# W4Se3S5 (P3m1): setting the volume per atom by biaxial strain in the (0001) plane

The aim is to find the biaxial strain in the (0001) plane at which the volume per atom of W4Se3S5 (P3m1) reaches 16.59 Å³, to within 0.04 Å³. Calculations with PET-OMAD-S+D3(BJ) in UPET 0.3.1 are used for this. Only the following settings can be calculated: -3, -2, -1 and 0 %.

First run: 17.38 Å³ at 0 %. Current value: too high. As stretching a crystal usually gives it more volume, the search turns to -1 %, which returns 17.11 Å³. The straight line through the two most recent runs meets the target at about -2.9 %. At -3 %, the nearest setting, the result is 16.58 Å³. This is within the tolerance, so the search ends.